### Search over biaxial strain in the (100) plane for a target volume per atom of NaLiCl2O8 (Amm2)

The question here is at which biaxial strain in the (100) plane the volume per atom of NaLiCl2O8 (Amm2) comes within 0.1 Å³ of 13.2 Å³. I answered it with PBE calculations in VASP. My runs can be set up at -2.4, -1.2, 0, +1.2 and +2.4 % and nowhere else.

I started at 0 %, which gives 13.7 Å³. The current value is too high. From physics, stretching a crystal usually gives it more volume. The next setting is therefore −2.4 %, and there the value is 13.2 Å³. This is within the tolerance, so I ended the search here.